### Search over biaxial strain in its plane for a target mean nearest-neighbour distance of SnS2 (single layer)

The task was to determine at which biaxial strain in its plane SnS2 (single layer) has a mean nearest-neighbour distance of 2.563 Å to within 0.002 Å. I answered it with LDA runs in CP2K 2026.2. In this setup, runs are possible only at -2.4, -1.2, 0, +1.2 and +2.4 %.

At -2.4 %, the first result was 2.525 Å.

The last value was too low. Because stretching a crystal usually moves its atoms apart, I chose 0 % for the next run, and it gave 2.549 Å.

From a straight line through the last two runs I expected the target near +1.4 %. The run at +1.2 %, the nearest setting, gave 2.562 Å.

The result lies within the tolerance of the target, so no further runs are needed.